Minimum direct gap across sheets that contain sulfur: looking for a match

Using PBE+D3(BJ) in the unnamed code, I compute the minimum direct gap of one candidate after another among 14 sheets that contain sulfur until one is at 1.037 eV to within 0.060 eV.

I collected the mean nearest-neighbour distance of the candidates from earlier calculations:

| candidate | form | mean nearest-neighbour distance (Å) |
|---|---|---|
| Al2SeS | 3 layers | 2.383 |
| Bi4Te3S3 | single layer | 2.870 |
| In2SeS | 4 layers | 2.598 |
| WS2 | 5 layers | 2.408 |
| GaInSeS | 3 layers | 2.507 |
| TaNbWSe4S2 | single layer | 2.492 |
| Ga6TeSe3S2 | 3 layers | 2.439 |
| MgAu2SiS4 | single layer | 2.237 |
| HgSO4 | single layer | 1.601 |
| NbReMoS6 | 2 layers | 2.400 |
| Sn4Se7S | 2 layers | 2.690 |
| Zr3Hf2S10 | 2 layers | 2.549 |
| AsPS3 | single layer | 2.170 |
| PtSnS4 | 2 layers | 2.429 |

Previous results for sheets that contain sulfur link a larger mean nearest-neighbour distance with a smaller minimum direct gap in most cases, and I choose the next candidate with that in mind.

Starting with MgAu2SiS4, I get a minimum direct gap of 1.892 eV. Above target. Next candidate: In2SeS, mean nearest-neighbour distance 2.598 Å, which is larger. It gives 0.889 eV. The last two results point, along a straight line, to a mean nearest-neighbour distance near 2.545 Å. I ran Zr3Hf2S10, whose mean nearest-neighbour distance is 2.549 Å, and got 1.073 eV. This is within tolerance, so the search ends here after three runs.